Minimum direct gap of GaAlAs2 (P-4m2) as a function of shear strain between [100] and [001]

The aim here is to find the shear strain between [100] and [001] at which GaAlAs2 (P-4m2) has a minimum direct gap of 1.555 eV, give or take 0.010 eV. Each run uses HSE03 in VASP. Structure relaxation was done separately, with PBEsol, ahead of the calculations reported here. The available settings are limited to 0, +1.8, +3.6 and +5.4 %.

The search opens with a run at 0 %. The result is 1.825 eV.

Run one used an extreme setting, and its value was too high. That leaves settings on one side only, and +1.8 % comes next, giving 1.753 eV.

A linear estimate from the last two runs points to about +6.7 %. The closest setting we can use is +5.4 %, and it gives 1.555 eV.

That is within tolerance of the target, so the search stops here after three runs.